Among 9 crystals of space group Pmc2_1 that contain germanium, the one sought has a maximum zone-centre phonon frequency without LO shift of 211.9 cm⁻¹, allowing 5.0 cm⁻¹. Its maximum zone-centre phonon frequency without LO shift is obtained candidate by candidate with SevenNet-l3i5 in SevenNet 0.13.0. Known values of the bulk modulus from earlier calculations are collected for all candidates here.

```
candidate  bulk modulus (GPa)
Pt4SiGe                164.96
CoNiSiGe               166.78
ScTaSiGe               149.22
Ni2SiGe                163.71
PdPtSiGe               139.16
CoPtGe2                142.19
ScNbSiGe               143.84
PdPtGe2                121.06
Pd4SiGe                154.05
```

Within crystals of space group Pmc2_1 that contain germanium, earlier results link a higher bulk modulus to a higher maximum zone-centre phonon frequency without LO shift in most cases, which guides the choice of candidates.

1. The first candidate is Pd4SiGe, with a maximum zone-centre phonon frequency without LO shift of 389.9 cm⁻¹.
2. Since the result exceeds the target, PdPtGe2 follows, its bulk modulus being lower at 121.06 GPa. The result is 211.4 cm⁻¹.

The search ends here, since this crystal meets the target of 211.9 cm⁻¹.